# How I found the share of S replaced by Se for a chosen formation energy in Li2GeS3 (Cc)

At what share of S replaced by Se does Li2GeS3 (Cc) reach a formation energy of -0.812 eV/atom, within 0.004 eV/atom? I worked it out with PBE calculations in the unnamed code. Runs are only possible at 0, 33.3, 66.7, 83.3 and 100 %, so I'll stick to those.

I started at 83.3 % and got -0.802 eV/atom. The value is above the target, and with a single point I can't tell the direction, so I tried 66.7 % next, which gives -0.813 eV/atom. That falls inside the tolerance, and the search took two runs in total.